Calculations with PBE0, done in the unnamed plane-wave code, are used to find the pressure at which the band gap of RuC3Br2O3 (C2/m) comes to 4.086 eV, within a tolerance of 0.010 eV. These calculations start from structures that had already been relaxed with HSE06+D3. For reference, the available settings are 0, 2, 4 and 8 GPa, and no others.

The first run, at 0 GPa, gives 4.290 eV. A value above the target at the outermost setting leaves settings on one side only. The next, 2 GPa, yields 4.210 eV. A straight line through the last two runs reaches the target at about 5.1 GPa. The nearest available setting is 4 GPa, which gives 4.155 eV. A linear estimate from the last two runs puts the target near 6.5 GPa. The closest setting that can be used is 8 GPa, and it gives 4.086 eV. With this, the target of 4.086 eV is reached within the tolerance, and no further runs are needed.